The aim is to find the strain along [1-100] under uniaxial stress at which Al6C3N2 (R-3m) has a volume per atom of 11.165 Å³, to within 0.005 Å³. Each run uses GAM in VASP 6.6.1. Only the settings -1, -0.5, 0, +0.5 and +1 % can be computed.

Run one is made at +0.5 % and gives 11.249 Å³. So far the result is too high. It is known that stretching a crystal usually gives it more volume. The search therefore moves to -0.5 %, which gives 11.193 Å³. A linear estimate from the last two results puts the target near -1.00 %. The closest setting available, -1 %, gives 11.167 Å³. This is within the tolerance, and the search ends.